The aim was to find the biaxial strain in the (001) plane at which Y2Si2O7 (P2_1/c) has a minimum direct gap of 6.975 eV, to within 0.005 eV, using HSE06@PBE calculations in GPAW 26.7.0. The geometries used here come from earlier relaxations with PBEsol. Calculations are available only at -2.25, -1.5, -0.75 and 0 %, so the answer is limited to these settings.

The first run, at 0 %, gives 6.881 eV.

With the first run at an extreme setting giving too low a value, there was only one way to go, and −0.75 % was run next, giving 6.921 eV.

A straight line through the last two runs reaches the target at about −1.76 %. The nearest available setting is −1.5 %, which gives 6.953 eV.

From a straight line through the two latest points, the target should lie at about −2.02 %. The closest setting, −2.25 %, gives 6.977 eV.

With this the target of 6.975 eV is met within the tolerance, and the search is complete.